## Finding the strain along [1-100] under uniaxial stress for a set volume per atom in Si (P6_3/mmc)

The task is to find the strain along [1-100] under uniaxial stress that brings the volume per atom of Si (P6_3/mmc) to 20.41 Å³, within 0.03 Å³. Each run uses PBE in GPAW 26.7.0. Runs are possible at -1.2, 0, +1.2 and +2.4 % only.

A first run at 0 % returns 20.50 Å³. So far the result is too high, and stretching a crystal usually gives it more volume. The next run therefore uses -1.2 % and yields 20.35 Å³. Between the neighbouring settings -1.2 % and 0 % the result passes 20.41 Å³, yet neither setting reaches the tolerance. The search reports -1.2 % as the closest, with 20.35 Å³, and estimates from a straight line that the target lies at about -0.7 %.